This search goes through 11 crystals of space group P-62m for an elastic constant C13 of 148.7 GPa, within 2.0 GPa. PBEsol calculations in the unnamed code treat one candidate at a time.

From earlier calculations, the volume per atom is known for every candidate:

```
candidate    volume per atom (Å³)
TiPdSi                       14.5
Fe6Ge2B                      11.0
TiNbSi                       15.5
AlFe6Ge2                     11.8
Ta2RuN3                      10.9
GaFe6Ge2                     11.9
Sc3Al3Ga2Pt                  17.3
HfAgSn                       20.1
NbPdSi                       14.9
ThAlRh                       20.0
ZrTi5O6                      10.4
```

In earlier results for crystals of space group P-62m, volume per atom and elastic constant C13 mostly move in opposite directions. A candidate with a larger volume per atom is therefore expected to have a lower elastic constant C13.

HfAgSn comes first. Its elastic constant C13 is 108.2 GPa. Too low. Next comes TiNbSi, with a smaller volume per atom of 15.5 Å³. Result: 131.4 GPa. By a straight line through the two latest results, the target lies near a volume per atom of 12.1 Å³. GaFe6Ge2, at 11.9 Å³, is nearest and gives 148.8 GPa. That matches 148.7 GPa within the tolerance. The search stops after three runs.